**Screening of crystals that contain oxygen for a target density**

The task was to find which of 12 crystals that contain oxygen had a density of 6.3 g/cm³, within 0.1 g/cm³. The density was calculated with PBEsol in SIESTA for one candidate at a time.

Before the search began, the mean atomic mass of each candidate was known. It is given below.

| candidate | structure | mean atomic mass (u) |
|---|---|---|
| WMoO5 | I4mm | 51 |
| HfTiSn2O6 | I4mm | 56 |
| Ni3O4 | Fd-3m | 34 |
| LaTaSn2O6 | C2/m | 65 |
| TlO | I4/mmm | 110 |
| Y2GaInO6 | P-6m2 | 46 |
| TiNbSn2O6 | P4/mmm | 47 |
| WSnO5 | I4mm | 55 |
| Ba2SnPbO6 | I4/m | 70 |
| YAuO2 | R-3m | 79 |
| TaNbP2O10 | P4mm | 35 |
| LiOsO3 | R-3c | 49 |

Among crystals that contain oxygen, a higher mean atomic mass had mostly come with a higher density in earlier results, so this trend was followed when picking candidates. The first candidate was LiOsO3, with a calculated density of 8.3 g/cm³. The value was too high. The next candidate therefore had a lower mean atomic mass: TaNbP2O10, with 35 u, which gave 4.9 g/cm³. A linear estimate from the last two results placed the target at a mean atomic mass of about 41 u. The nearest candidate left was Y2GaInO6 (46 u), which gave 5.7 g/cm³. The value was too low. The next candidate therefore had a higher mean atomic mass: TiNbSn2O6, with 47 u, which gave 6.3 g/cm³. This identified the crystal that had been sought, so no more candidates were checked.